The question is which of 13 films that contain silicon has a work function of 3.46 eV, within 0.04 eV. I calculated the work function for one candidate at a time, with r2SCAN+D3(BJ) in the unnamed code. I looked up the mean nearest-neighbour distance for each candidate in earlier calculations. The table below lists them.

| candidate | crystal structure | film | mean nearest-neighbour distance (Å) |
|---|---|---|---|
| MgSc2Cu3Si3(10-10) | – | 11 Å, Mg at the surface | 2.5287 |
| ScCuSi(10-10) | – | 11 Å, Sc at the surface | 2.5339 |
| SrSi2(001) | P4_132 | 6.6 Å | 2.6233 |
| WSi2(0001) | P6_422 | 11.1 Å | 2.4905 |
| SiC(100) | C2/m | 5.0 Å | 1.6841 |
| W2MoSi6(001) | C222 | 6.6 Å | 2.5071 |
| VSi2(0001) | P6_422 | 6.4 Å | 2.4697 |
| TiSi2(100) | Fddd | 9.5 Å | 2.4621 |
| MoSi2(11-20) | P6_222 | 3.8 Å | 2.4707 |
| TaSi2(001) | – | 8 Å, Si at the surface | 2.5347 |
| TaSiGe(001) | – | 8 Å, Ge at the surface | 2.6446 |
| Zr3Si(100) | P4_2/n | 10.9 Å | 2.7408 |
| LiSc2Cu3Si3(10-10) | – | 11 Å, Li at the surface | 2.5052 |

Earlier results for films that contain silicon show that those with a larger mean nearest-neighbour distance mostly have a smaller work function. I used that to choose among the candidates. I started with TiSi2(100), which gives 3.95 eV. The result is above the target. I moved to a crystal with a larger mean nearest-neighbour distance, Zr3Si(100) with 2.7408 Å. It comes out at 3.48 eV. That matches the target of 3.46 eV. The search ends with this crystal, after two runs.